Which of 11 crystals that contain sulfur has a Debye temperature of 296.6 K, within 6.0 K? The Debye temperature is calculated with Stillinger-Weber in LAMMPS 22 Jul 2025, one candidate at a time.

We start from earlier calculations of the mean nearest-neighbour distance. The table gives it for every candidate.

| candidate | mean nearest-neighbour distance (Å) |
|---|---|
| Cd3Te2S (P3m1) | 2.6594 |
| ZnCd3Te3S (Amm2) | 2.6282 |
| Zn3CdS4 (P-43m) | 2.3765 |
| Zn2Cd2SeS3 (Pmm2) | 2.4235 |
| Zn3CdTeSeS2 (Cm) | 2.4418 |
| Zn6Cd2SeS7 (Cm) | 2.3739 |
| Hg3SeS2 (Cm) | 2.5507 |
| Cd3Hg3Te3Se2S (Cm) | 2.6309 |
| Zn8Te4SeS3 (I-4m2) | 2.4582 |
| Zn2Cd4TeS5 (P3m1) | 2.4630 |
| Zn4Hg4Te5S3 (P3m1) | 2.5513 |

For crystals that contain sulfur, mean nearest-neighbour distance and Debye temperature mostly move in opposite directions in earlier results. A larger mean nearest-neighbour distance thus points to a lower Debye temperature. This rule is limited to crystals that contain sulfur. For the first candidate, Zn4Hg4Te5S3, the Debye temperature is 185.8 K. Too low. Next comes Zn6Cd2SeS7, whose mean nearest-neighbour distance is smaller at 2.3739 Å. Its result is 328.2 K. Drawing a straight line through the last two points gives a mean nearest-neighbour distance near 2.4133 Å. Zn2Cd2SeS3, at 2.4235 Å, is the nearest remaining choice. It yields 307.2 K. A straight line through the two latest results hits the target at a mean nearest-neighbour distance of roughly 2.4485 Å. The best match left is Zn3CdTeSeS2 with 2.4418 Å. Its value is 300.1 K. This is within the tolerance. The search is complete.